There are 11 crystals of space group Amm2 to choose from. The aim is an effective hole mass of 0.507 mₑ, within 0.060 mₑ. Candidates are calculated one after the other with mBJ in VASP 6.6.1. The crystal structures had been relaxed beforehand with r2SCAN.

For each candidate, the minimum direct gap has already been calculated. We collect these values here.

```
candidate     minimum direct gap (eV)
KScSn2O6                          3.9
Mg2Cd2TeSeS2                      2.4
Sr2HfTiO6                         3.9
BaCaSn2O6                         3.3
SrZr2PbO6                         4.8
Sc2Al3InN6                        2.7
CaHf2SnO6                         4.0
KScZr2O6                          4.8
SnH5CI3N2                         1.2
Sr2TiPbO6                         2.8
CaZn3O4                           3.2
```

We draw on earlier results for crystals of space group Amm2. In these, a larger minimum direct gap usually comes with a larger effective hole mass. The search is guided accordingly.

The search starts with CaZn3O4, which gives 1.278 mₑ. The value is too high. A smaller minimum direct gap is called for, so Mg2Cd2TeSeS2 comes next (2.4 eV). The result is 0.613 mₑ. Too high. We move to a smaller minimum direct gap and select SnH5CI3N2, with 1.2 eV. There the value is 0.142 mₑ. The search ends here without a match. The results so far, together with the rule that guided the search, place the wanted crystal at a minimum direct gap between 1.2 eV and 2.4 eV. None of the untried candidates lies in that range. The closest result was that of Mg2Cd2TeSeS2, at 0.613 mₑ.